**The biaxial strain in the (001) plane at which Mg3ZnO4 (P4/mmm) reaches the wanted density**

The question was which biaxial strain in the (001) plane brings the density of Mg3ZnO4 (P4/mmm) to 4.48 g/cm³, give or take 0.01 g/cm³. I answered it with PBEsol runs in Quantum ESPRESSO 7.5. Keep in mind that the settings are limited to -2.4, -1.6, -0.8 and 0 %.

I began with a run at 0 %. It came out at 4.44 g/cm³. So far the value is too low. Since stretching a crystal usually lowers its density, the next setting should be −1.6 %. It gives 4.53 g/cm³.

A linear estimate from the last two runs puts the target near −0.71 %. I used −0.8 %, the closest setting available. The result was 4.48 g/cm³. This lies within the tolerance of the target. The search took three runs.